Sought: one of 14 crystals that contain carbon with a volume per atom of 10.124 Å³, within 0.500 Å³. Candidates are calculated one at a time with HSE06+D3(BJ) in the unnamed plane-wave code.

The mean atomic mass of each candidate is already known:

| candidate | structure | mean atomic mass (u) |
|---|---|---|
| ZnH10C10N2F4 | P2_1/c | 11.1 |
| SnAs2H22C16Br6F2 | P-1 | 20.4 |
| H4C4NO | C2/c | 8.2 |
| CSO | R3m | 20.0 |
| SnH9C3I | P2_1/m | 20.8 |
| C4S3N5 | P-1 | 17.9 |
| C4S3Br4 | P-1 | 42.2 |
| H3C8N2O2 | P2_1 | 10.6 |
| CuH12C4I2N20 | P4nc | 16.9 |
| As2H2C9S2Cl2 | P-1 | 23.2 |
| HgH4C3NCl2 | P-1 | 29.6 |
| HC5SIO | P2_1/c | 26.2 |
| C4S3Cl4 | P-1 | 26.0 |
| HgH6C2 | P2_1/c | 25.6 |

For crystals that contain carbon, earlier results link a higher mean atomic mass to a larger volume per atom in most cases. The choice follows this rule.

HC5SIO is calculated first and gives 16.073 Å³. This is too high, so the next candidate has a lower mean atomic mass: CuH12C4I2N20, with 16.9 u. It gives 12.182 Å³. Drawing a straight line through the two most recent results points to a mean atomic mass of roughly 12.0 u. Among the candidates left, ZnH10C10N2F4 lies closest, at 11.1 u, and its calculation returned 9.791 Å³. This is within the tolerance, and the search stops at this crystal after three runs.